## Setting the lattice parameter c of KNi2Se2 (I4/mmm) by adjusting the pressure

This section determines the pressure for which KNi2Se2 (I4/mmm) attains a lattice parameter c of 12.5764 Å, to within 0.0300 Å, using r2SCAN calculations in VASP. The calculations are possible at the settings 0, 1.5, 3 and 4.5 GPa and at no others.

The initial run is made at 0 GPa and gives 13.0050 Å. Pressure usually shortens the lattice parameters, as is known from physics. With the current value too high, this fixes the side on which the next setting lies, and 3 GPa was therefore run. Its result was 12.5959 Å. With this result the target of 12.5764 Å is met within the tolerance, and the search ends.